# Selection of a crystal from crystals that contain cadmium by its band gap

For 13 crystals that contain cadmium, the aim is to find one with a band gap of 1.16 eV (tolerance 0.09 eV). The band gap was obtained one candidate at a time, using LDA in SIESTA. From earlier calculations, mean nearest-neighbour distance is available for every candidate and is given in the table below.

```
candidate	structure	mean nearest-neighbour distance (Å)
Al2CdTe4	I-4	2.65
LiCd7	P-6m2	2.93
Be3CdO4	Pm	1.65
MgCdAg2	Heusler	2.82
Zn2CdS3	P3m1	2.32
LiCdN	half-Heusler	2.27
KCd4P3	R-3m	2.64
Zn2Cd2Te3Se	R3m	2.60
CrCdTe2	R3m	2.68
Zn2Cd4TeS5	C2	2.42
CdS	P3m1	2.49
Mg4CdSe2S3	R3m	2.47
HfCdO3	C2/m	2.04
```

Earlier results for crystals that contain cadmium indicate that those with a larger mean nearest-neighbour distance mostly have a smaller band gap, and the choice was guided by this.

Be3CdO4 was calculated first and gives 1.87 eV. Too high a value is obtained, so the search moves to a larger mean nearest-neighbour distance. HfCdO3, at 2.04 Å, gives 2.42 eV. For HfCdO3, the result went the wrong way despite its mean nearest-neighbour distance. Other factors besides mean nearest-neighbour distance clearly play a part, so further candidates are calculated. As the result is above the target, CdS was chosen next for its larger mean nearest-neighbour distance (2.49 Å). This gives 1.15 eV. This crystal is thus the one that was sought, found after three runs.